Screening crystals that contain selenium for a target band gap

Which of 12 crystals that contain selenium has a band gap of 1.6 eV, within 0.1 eV, is determined by calculating the band gap of one candidate at a time with rSCAN in VASP 6.6.1. Before these calculations, all structures were relaxed with r2SCAN. The mean atomic mass of each candidate is already known and is listed below.

```
candidate    structure  mean atomic mass (u)
ScZn2Se3F        P-6m2                 61.66
Zn4TeSe2S        P-42m                 72.39
Al2GaAg3Se6         C2                 76.76
Ta2Nb4Se15          Cm                 91.34
GaInTeSe          Ima2                 97.78
Au2GeSe3          Imm2                117.25
Zn2HgTe2Se        P3m1                110.92
CdPbSeS         P4/mmm                107.66
K2SeBr6          Fm-3m                 70.73
PdSbSe           P2_13                102.38
Pb2Se3S           R-3m                113.90
Sn4TeSe2S5          Cm                 76.72
```

Within crystals that contain selenium, earlier results associate a higher mean atomic mass mostly with a smaller band gap, which guides the choice.

The first calculation, for K2SeBr6, gives 1.9 eV. The result is too high. The next candidate therefore has a higher mean atomic mass: Al2GaAg3Se6, at 76.76 u, which gives 0.9 eV. A linear estimate from the last two results puts the target near a mean atomic mass of 72.54 u. The nearest remaining candidate is Zn4TeSe2S (72.39 u), which yields 1.6 eV. This meets the target within the tolerance, and the crystal sought is thus identified.